## Solving for strain along [001] under uniaxial stress at a prescribed volume per atom of YCoCuP2 (I-4m2)

Task: find the strain along [001] under uniaxial stress at which YCoCuP2 (I-4m2) has a volume per atom of 14.26 Å³ (tolerance 0.01 Å³). Method: PBE, in Quantum ESPRESSO. Restriction: the setting is limited to -4.5, -3, -1.5 and 0 %.

First run, at 0 %: 14.39 Å³.

The value so far is too high. Since stretching a crystal usually gives it more volume, the next setting is −3 %, on the side this indicates. It gives 14.26 Å³. That meets the target of 14.26 Å³ within the tolerance, so no further run is needed.